Sc3GaN4 (R-3m): adjusting biaxial strain in the (0001) plane to reach a chosen volume per atom

Task for Sc3GaN4 (R-3m): tune the biaxial strain in the (0001) plane until the volume per atom hits 11.039 Å³, within 0.040 Å³. All runs use PBE in SIESTA. We can run the calculations only at -3.6, -2.4, -1.2 and 0 %.

Starting point -3.6 %. Result: 10.504 Å³.

The current value is too low. Because stretching a crystal usually gives it more volume, the search continues with -2.4 % and gets 10.711 Å³.

The linear estimate from the last two runs points to -0.5 %. We run at 0 %, the closest setting we have, and get 11.129 Å³.

The runs at -2.4 % and 0 % enclose the target. At -1.2 %, between the two, we obtain 10.920 Å³.

The search ends here without a setting that fits. Results for -1.2 % and 0 % lie on either side of 11.039 Å³, and neither is close enough. Of the two, 0 % is closest, giving 11.129 Å³. Interpolating linearly between them gives about -0.5 %.